The aim is to find, among 9 crystals that contain gold, a crystal whose Grüneisen parameter is 2.14 within 0.06. Each candidate is calculated in turn with PBEsol in VASP 6.6.1.

The table below gives the formation energy of each candidate. All values come from earlier calculations.

```
candidate     structure  formation energy (eV/atom)
HfAu2            I4/mmm                      -0.626
CuAuSn           I4/mmm                      -0.130
InAu3        Cu3Au type                      -0.114
YAu2             I4/mmm                      -0.875
Li2AuSn           F-43m                      -0.562
CaAuAs     half-Heusler                      -0.724
CdAu3        Cu3Au type                      -0.128
Hf2Au            I4/mmm                      -0.462
YAu           CsCl type                      -0.865
```

The choice of candidates is guided by earlier results for crystals that contain gold. In these, the Grüneisen parameter is mostly larger when the formation energy is higher.

The search starts with HfAu2, which gives 2.33.

This result is too high, so the next candidate should have a lower formation energy. It is CaAuAs, with a formation energy of -0.724 eV/atom, and gives 2.33.

The value lies above the target. The next choice is YAu, with a lower formation energy of -0.865 eV/atom. It gives 2.12.

This value is within the tolerance. The search ends with this crystal, after three runs.